Tuning the mean nearest-neighbour distance of LiAlO2 (P4_12_12) by varying the thickness of a film with (001) faces

To find the thickness of a film with (001) faces at which LiAlO2 (P4_12_12) has a mean nearest-neighbour distance of 1.782 Å (within 0.001 Å), I ran PBE calculations in SIESTA. The set of possible settings is fixed: 4.7, 6.3, 7.9 and 9.4 Å.

The first run, at 4.7 Å, gives 1.761 Å. The first result, taken at the outermost setting, was under the target. The search can only move one way from there, so 6.3 Å followed, giving 1.763 Å. The last step went the right way but not far enough, so the next run is at 9.4 Å, further along. It gives 1.790 Å. Since the results at 6.3 Å and 9.4 Å bracket the target, I ran 7.9 Å next, which lies between them. It gives 1.782 Å. That is within the tolerance, so the search stops here.